# Target minimum direct gap among crystals of space group P3m1

This search goes through 16 crystals of space group P3m1 to find a minimum direct gap of 0.623 eV within 0.100 eV. The calculations use PBE in CP2K, one candidate at a time. The crystal structures had been relaxed beforehand with a different method, PBEsol.

The table gives the known mean atomic mass for every candidate.

```
candidate   mean atomic mass (u)
Y3ScO6                     40.77
Si4SnC5                    29.11
GaInN2                     53.14
Si3SnC4                    31.38
Mg4GeSnO8                  29.75
Ge2SnTe2Se                 99.69
HfSi2SnO8                  40.11
MgZn5S6                    45.30
GaB3P2N2                   24.01
WMoTeO9                    45.95
Si5GeC6                    23.76
Al5GaP6                    32.54
Ga2InN3                    49.38
ScIn3N4                    55.68
Al2AsP                     39.96
SiPbC2                     64.83
```

Earlier results for crystals of space group P3m1 show that those with a higher mean atomic mass mostly have a smaller minimum direct gap. This guides the choice among the candidates.

1. The first calculation, for Si4SnC5, gives 2.571 eV.
2. This result is too high, so the next candidate should have a higher mean atomic mass. It is ScIn3N4, with a mean atomic mass of 55.68 u, and gives 0.655 eV.

This crystal is the one that was sought. Its value matches the target of 0.623 eV within the tolerance.